The target was a work function of 5.580 eV, within 0.050 eV, and the candidates were 13 single layers. I calculated them one at a time with r2SCAN in GPAW 26.7.0.

For each candidate, the mean nearest-neighbour distance from earlier calculations is shown in the table.

| candidate | mean nearest-neighbour distance (Å) |
|---|---|
| LaI2 | 3.39 |
| NbMoTe4 | 2.77 |
| NbTe2 | 2.81 |
| SbTe2 | 2.99 |
| Ti2PTe2 | 2.60 |
| Nb2CO2 | 2.11 |
| TiSeS | 2.47 |
| TiSe2 | 2.56 |
| NbO2 | 2.07 |
| HfTeS | 2.68 |
| Ga3Sb2N | 2.10 |
| TiTe2 | 2.77 |
| CuSe | 2.43 |

For single layers, a larger mean nearest-neighbour distance had mostly gone with a smaller work function in earlier results. I chose candidates with that in mind.

1. I started with HfTeS, which gave 5.024 eV.
2. Too low, so I moved to a smaller mean nearest-neighbour distance and tried CuSe, whose mean nearest-neighbour distance is 2.43 Å. The result was 5.903 eV.
3. The last two points, on a straight line, pointed to a mean nearest-neighbour distance of about 2.52 Å. Among the remaining crystals, TiSe2 with 2.56 Å was closest. It gave 5.420 eV.
4. Joining the last two results with a straight line gave about 2.52 Å for the mean nearest-neighbour distance needed. I picked TiSeS (2.47 Å), the nearest one left, and got 5.599 eV.

That matched the target of 5.580 eV within the tolerance, which made this crystal the answer.